Locating a wanted mean nearest-neighbour distance among crystals of four elements

Which of 12 crystals of four elements has a mean nearest-neighbour distance of 1.99 Å, within 0.03 Å? The mean nearest-neighbour distance is calculated with CHGNet 0.3.0+D3(BJ) in the chgnet package, one candidate at a time. The table below gives the known mean atomic mass of each candidate.

```
candidate    structure  mean atomic mass (u)
YSc2InN4         I-4m2                  43.7
W2Mo2Se3S5        P3m1                  79.7
Rb4TiPtBr12      P-3m1                  85.8
W3MoSe6S2         P3m1                  98.8
Ba2HfTiO6        Fm-3m                  59.7
AlGa2In2N5      C222_1                  46.6
Ca2ScAsO6         I4/m                  29.6
LuTiClO3          C2/m                  51.0
AlGa4InN6           Cm                  42.1
Zr2PtSnS8         C2/m                  62.7
Zn8Te3Se3S2         Pm                  75.4
Rb2YAgCl6        Fm-3m                  58.0
```

Earlier results for crystals of four elements show that those with a higher mean atomic mass mostly have a larger mean nearest-neighbour distance. This guides the choice of the next candidate. W2Mo2Se3S5 is calculated first. Its mean nearest-neighbour distance is 2.45 Å. This is too high, so a crystal with a lower mean atomic mass is next: AlGa2In2N5, whose mean atomic mass is 46.6 u. It gives 1.99 Å. This is the crystal sought, since its result meets the target of 1.99 Å.